The aim is to find the biaxial strain in the (10-10) plane that brings the volume per atom of In3Ni2Au2Sn3 (P3m1) to 21.938 Å³ within 0.020 Å³, using SevenNet-l3i5 calculations performed in SevenNet 0.13.0. The available runs are restricted to the settings -0.8, 0, +0.8 and +1.6 %.

Starting at 0 %, the calculation returns 21.695 Å³. As the current value is too low and stretching a crystal usually gives it more volume, the search moves to +0.8 %. The result there is 21.809 Å³. A straight line through the last two runs reaches the target at about +1.71 %. The nearest available setting is +1.6 %, which gives 21.929 Å³. The value is within the tolerance of the target, so the search stops here, after three runs in total.